Which of the crystals of space group P3m1 that contain tin comes closest to the wanted elastic constant C11

This search runs through 8 crystals of space group P3m1 that contain tin to find an elastic constant C11 of 126 GPa, allowing 5 GPa. Calculations with PBE in GPAW are done for one crystal at a time.

The table lists the formation energy of each candidate, taken from earlier calculations.

```json
[
  {"candidate": "Si2Ge3Sn", "formation energy (eV/atom)": 0.08},
  {"candidate": "SiSnC2", "formation energy (eV/atom)": 0.42},
  {"candidate": "Ge2SnTeSe2", "formation energy (eV/atom)": -0.24},
  {"candidate": "MgSnN2", "formation energy (eV/atom)": -0.22},
  {"candidate": "Si3Ge2Sn", "formation energy (eV/atom)": 0.10},
  {"candidate": "GeSn", "formation energy (eV/atom)": 0.08},
  {"candidate": "K2Sn2SbAs", "formation energy (eV/atom)": -0.36},
  {"candidate": "Si3Sn", "formation energy (eV/atom)": 0.15}
]
```

Earlier results for crystals of space group P3m1 that contain tin show that those with a higher formation energy mostly have a higher elastic constant C11. This guides the choice.

1. Starting with GeSn, the result is 77 GPa.
2. The result falls short of the target. The next candidate should have a higher formation energy, and Si3Sn, at 0.15 eV/atom, is chosen. It yields 129 GPa.

This is the crystal sought. The search ends after two runs.